### Finding the biaxial strain in the (0001) plane at which Ta2Nb3C5 (R-3m) reaches a target density

The density of Ta2Nb3C5 (R-3m) is to be brought to 10.35 g/cm³, within 0.01 g/cm³, by choosing the biaxial strain in the (0001) plane. The calculations use CP2K with PBE. Calculations can be done at -1, -0.5, 0, +0.5 and +1 % and at no other setting.

At 0 %, the first run gives 10.42 g/cm³. It is known that stretching a crystal usually lowers its density. With the current value too high, the search continues at +1 %, which yields 10.29 g/cm³. A straight line through the last two runs reaches the target at about +0.54 %. The nearest setting available is +0.5 %, which gives 10.35 g/cm³. With this value the target of 10.35 g/cm³ is met, and no further run is needed.

Every run described above is included in the table below, which keeps the order in which the runs were made.

```
strain (%)  density (g/cm³)
0                     10.42
1                     10.29
0.5                   10.35
```